We look for the pressure at which the volume per atom of ReMoTe4 (P-6m2) equals 25.7 Å³, allowing a tolerance of 0.2 Å³. The answer comes from calculations with rVV10 in the unnamed plane-wave code. The data set covers the settings 0, 1.5, 3 and 6 GPa and no others.

We begin at 0 GPa, where the calculation gives 26.8 Å³.

The value so far is too high. Since pressure lowers the volume per atom, the next setting to try is 1.5 GPa, which gives 25.8 Å³.

This is within the tolerance, so the search ends here.